Adjusting number of layers to reach a set band gap for GeSe (Pnma)

For GeSe (Pnma), the number of layers that gives a band gap of 1.099 eV, within 0.010 eV, is sought here with LDA in GPAW. Before these calculations, all structures were relaxed with rev-vdW-DF2. The accessible settings are limited to 1, 2, 3 and 4 layers, and no intermediate values can be run.

At 3 layers, the first run gives 0.908 eV. To find the direction, a second run is made at 4 layers, because the first value is too low. The result is 0.854 eV. The last step went the wrong way, so the next run is at 2 layers, on the other side. It gives 0.981 eV. This moved toward the target without reaching it, so 1 layer is tried next and gives 1.105 eV. That result lies within the tolerance, so the search stops here after four runs.